This search covers 9 crystals that contain tantalum. The goal is a density of states near the Fermi level of 0.23 states/eV per atom within 0.03 states/eV per atom, and candidates are calculated one after another using PBE in CP2K. Structural relaxation was done separately, with PBEsol, ahead of the calculations reported here.

The candidates and their known mean atomic mass are listed below.

```
candidate  structure  mean atomic mass (u)
TaW2B6        P6/mmm                    68
ZrTaSiGe        Pmm2                    93
SrTaP2Cl        Ima2                    73
ZrTa           P-3m1                   136
TaNb2W       Heusler                   138
TaSi4C5         Imm2                    35
TaWSi4          Cmmm                    80
Ta2VW3          Cmmm                   161
TaNbMo2       P4/mmm                   116
```

For crystals that contain tantalum, previous results indicate that the density of states near the Fermi level mostly rises with the mean atomic mass: a higher mean atomic mass tends to mean a higher density of states near the Fermi level. The choice of candidate follows this trend. The calculation for Ta2VW3, our first candidate, returns 0.76 states/eV per atom. Since the value is too high, the next choice is TaNbMo2, whose mean atomic mass of 116 u is lower. It yields 0.58 states/eV per atom. To bring the value down toward the target, we try a lower mean atomic mass. TaWSi4, at 80 u, gives 0.23 states/eV per atom. This crystal falls within the tolerance of the target, so the search ends with it.